Finding a crystal with the right Debye temperature among crystals that contain selenium

The task is to pick, from 12 crystals that contain selenium, the one whose Debye temperature is 241 K within 4 K. We work through the candidates one by one, using WC in SIESTA.

The following table collects the volume per atom of each candidate from earlier calculations.

| candidate | structure | volume per atom (Å³) |
|---|---|---|
| Hg2SeS | R-3m | 21.621 |
| Al2CuAuSe4 | I-4 | 23.132 |
| MgZn2Se3 | I-4m2 | 24.160 |
| Sn3TeSe2 | Immm | 28.712 |
| Li2HgSiSe4 | I-42m | 23.558 |
| CdSe | rock salt | 22.229 |
| Pb2SeS | P4/mmm | 27.687 |
| Zn4TeSe2S | Pmm2 | 23.377 |
| MgHgSe2 | P3m1 | 28.311 |
| Al2GaInSe6 | R3 | 22.300 |
| GaCuSe2 | I-42d | 22.151 |
| FeRuSe4 | P2/m | 17.485 |

Earlier results tell us something helpful about crystals that contain selenium: those with a larger volume per atom mostly have a lower Debye temperature. We let this guide the search.

We start with Zn4TeSe2S. The calculation gives 256 K. We are above the target, so we go to MgZn2Se3, whose volume per atom of 24.160 Å³ is larger. This gives 241 K. We are now close enough to the target of 241 K, and this crystal is the one we wanted.